**BiSbTe3 (R3m): lattice parameter a against pressure**

At what pressure does the lattice parameter a of BiSbTe3 (R3m) equal 4.21 Å to within 0.01 Å? This is determined by PBE+D3(BJ) calculations in Quantum ESPRESSO. Only the settings 0, 1.5, 3 and 4.5 GPa can be computed.

Run 1: at 0 GPa, result 4.33 Å.

The setting 1.5 GPa is chosen next, since the value so far is too high and pressure usually shortens the lattice parameters. The calculation at 1.5 GPa gives 4.29 Å.

From the last two runs a linear estimate gives about 4.5 GPa, so the next run is at 4.5 GPa, the nearest setting to it. It returns 4.21 Å.

The deviation from 4.21 Å is within the tolerance. The search is complete after three runs.